The biaxial strain in the (001) plane giving GeSn (I-4m2) a volume per atom of 29.265 Å³ (within 0.030 Å³) is sought. Each run uses PBEsol in VASP 6.6.1. Runs are available only at 0, +0.8, +1.6 and +2.4 %.

At 0 %: 28.605 Å³. Value so far is too low. Since stretching a crystal usually gives it more volume, the next setting is +0.8 %, which gives 28.839 Å³. Estimate by straight line: +2.26 %. Next run at +2.4 %: 29.281 Å³. This is within the tolerance around the target of 29.265 Å³, so the search ends here after three runs.